We looked for the pressure that brings the volume per atom of CdCu2SnSe4 (I-42m) to 22.727 Å³, with a tolerance of 0.060 Å³, using PBEsol in GPAW. The runs were limited to 0, 1, 2 and 4 GPa, so no other settings were available to us.

We started at 2 GPa and got 23.352 Å³.

So far the value is too high. We know that pressure lowers the volume per atom, so the next step was 4 GPa, which gave 22.754 Å³. This is close enough to 22.727 Å³, and we are done after two runs.